To find the isotropic strain that brings the width of the top valence band of GaN (wurtzite) to 2.64 eV (within 0.01 eV), a series of PBEsol calculations was run in the unnamed plane-wave code. Runs are available only at 0, +0.6, +1.2, +1.8, +2.4 and +3 %.

First, at 0 %: 2.82 eV.
Too high at the extreme setting means every candidate left lies on one side of it. The next run uses +1.8 % and returns 2.64 eV.
The result meets the target (2.64 eV) within tolerance. Search complete.